# Finding the biaxial strain in the (0001) plane that gives CdZnS2 (P3m1) a chosen in-plane stress

Calculations with Stillinger-Weber in LAMMPS are used to find out at which biaxial strain in the (0001) plane the in-plane stress of CdZnS2 (P3m1) equals 3.44 GPa, within 0.40 GPa. Only the following settings are available for runs: -2.4, -1.2, +1.2 and +2.4 %.

The run at −2.4 % comes first and gives −3.57 GPa.

The value so far is too low. Since more stretching needs more tensile stress, the next setting should be −1.2 %. The run at −1.2 % gives −1.87 GPa.

If the value changes linearly, the target lies at about +2.5 %. So we take +2.4 %, the nearest setting, and find 3.54 GPa.

The value falls within the tolerance, so no further runs are needed. In all, the search took three runs.